**Search among films that contain antimony for a wanted electron affinity**

The question was which of 12 films that contain antimony would give an electron affinity of 4.14 eV, with a tolerance of 0.05 eV. Candidates were calculated one after the other with PBEsol in Quantum ESPRESSO. Before the search began, we collected the band gap of each candidate from earlier calculations, as shown in the table.

```
candidate           crystal structure                     film  band gap (eV)
Al2BSbAs2(100)                   Imm2                    3.9 Å            1.5
LiSbTe2(11-20)                  P-3m1                    8.5 Å            0.6
Ga3SbP2(11-20)                   P3m1                    6.0 Å            0.2
Al2Ga2SbAs3(11-20)                R3m                   10.2 Å            0.5
Ga3SbAs2(100)                      C2                    6.2 Å            0.2
Al4InSb5(11-20)                   R3m                    8.8 Å            0.7
Ga3InSbAs3(010)                    Cm                    6.3 Å            0.2
KHgSb(11-20)                 P6_3/mmc                    4.8 Å            0.9
In5Sb2As3(100)                  I-4m2                    8.9 Å            0.6
GaInSbN(11-20)                   P3m1                    7.8 Å            0.2
Al4SbAs3(10-10)                     –  14 Å, Sb at the surface            0.6
CaCd2Sb2(0001)                      –   8 Å, Cd at the surface            0.6
```

We used a trend seen in earlier results for films that contain antimony: a larger band gap mostly went with a smaller electron affinity.

GaInSbN(11-20) was taken first, and its electron affinity came out at 4.38 eV. That was too high, so a crystal with a larger band gap came next: Al2Ga2SbAs3(11-20), whose band gap was 0.5 eV. It gave 4.44 eV. Against expectation from the rule of thumb, the value for Al2Ga2SbAs3(11-20) moved away from the target, so other factors besides band gap played a part. The search was continued. Since the value was too high, the next candidate had a larger band gap. This was Al4InSb5(11-20), with a band gap of 0.7 eV, and it gave 4.16 eV. With this result close enough to 4.14 eV, the search among the crystals was complete.